**Setting the minimum direct gap of KBr (rock salt) by adjusting the pressure**

At which pressure does KBr (rock salt) attain a minimum direct gap of 5.578 eV within 0.030 eV? I address this question with r2SCAN in VASP. I could only run calculations at 0, 1, 2 and 4 GPa, so the answer is restricted to these settings.

At 0 GPa, the first calculation yields 5.068 eV. My first result, obtained at one limit of the settings, was below the target. With only one direction left to explore, I ran 1 GPa next and obtained 5.228 eV. The last two runs, joined by a straight line, put the target at roughly 3.2 GPa. At 4 GPa, the nearest available setting, I find 5.596 eV. The result agrees with 5.578 eV within the tolerance, which concluded the search. In total I made three runs.